The aim was to find the number of layers at which the electron affinity of MoTe2 (P6_3/mmc) reached 3.73 eV within 0.01 eV. This was determined from PBE calculations in SIESTA. Structural relaxation had been carried out beforehand with rev-vdW-DF2, and those structures were used without change. The grid of settings comprised 1, 2, 3 and 4 layers only.

The first run, at 4 layers, gave 3.89 eV.

A value that was too high came from the first run, which used an extreme setting. The remaining settings all lay on one side, so 3 layers was taken next, with a result of 3.85 eV.

Since the previous step was in the correct direction but too small, a run at 1 layer, further along, was carried out. It yielded 3.73 eV.

The result met the target of 3.73 eV within the tolerance, so no further runs were made.